**Density among crystals that contain tellurium**

We look for a density of 6.1 g/cm³, within 0.1 g/cm³, among 10 crystals that contain tellurium. Each candidate gets its own LDA calculation in Quantum ESPRESSO 7.5.

Each candidate's mean atomic mass is already available. The table shows it:

```
candidate,mean atomic mass (u)
Ga2Te3 (Cc),104
TlSbTe2 (R-3m),145
AlInTe2 (I4/mcm),99
WTe2 (P6_3/mmc),146
Pb2TeS (P4/mmm),144
GaInCdTe4 (I-4),115
CdCu2SiTe4 (I-42m),97
NbTeSe (P-3m1),100
CaTe (rock salt),84
K2Te (P6_3/mmc),69
```

The choice is guided by earlier results. For crystals that contain tellurium, a higher mean atomic mass mostly means a higher density. For the first candidate, WTe2, the density is 10.0 g/cm³. This is too high. The next candidate should have a lower mean atomic mass. CaTe, at 84 u, gives 4.7 g/cm³. A straight line through the two latest results hits the target at a mean atomic mass of roughly 100 u. The best match left is NbTeSe with 100 u. Its value is 7.2 g/cm³. A linear estimate from the last two results points to a mean atomic mass of about 93 u. The closest candidate left is CdCu2SiTe4, with 97 u. Its result is 6.1 g/cm³. This is within the tolerance. The search is complete.